The task is to find, among 10 crystals of space group P-3m1, one with a mean nearest-neighbour distance of 2.8247 Å, within 0.0300 Å. Candidates are calculated one by one with LDA in SIESTA.

Each candidate's mean atomic mass is already available. The table shows it:

\begin{tabular}{lr}
\hline
candidate & mean atomic mass (u) \\
\hline
Ti3CN2 & 31 \\
IrRu & 147 \\
Li2Ag4O3 & 55 \\
Ge3C & 57 \\
ZrTi2N3 & 38 \\
NbMo2N3 & 54 \\
SrCu2As2 & 73 \\
GaIn2As3 & 87 \\
SrZn2As2 & 74 \\
PtSnTe4 & 137 \\
\hline
\end{tabular}

The choice is guided by earlier results. For crystals of space group P-3m1, a higher mean atomic mass mostly means a larger mean nearest-neighbour distance.

We start with NbMo2N3, which gives 2.1633 Å. The value falls short. A higher mean atomic mass should help, so PtSnTe4 (137 u) is next. It gives 2.8439 Å. Its result lies within the tolerance of the target value, 2.8247 Å. This crystal is the one sought.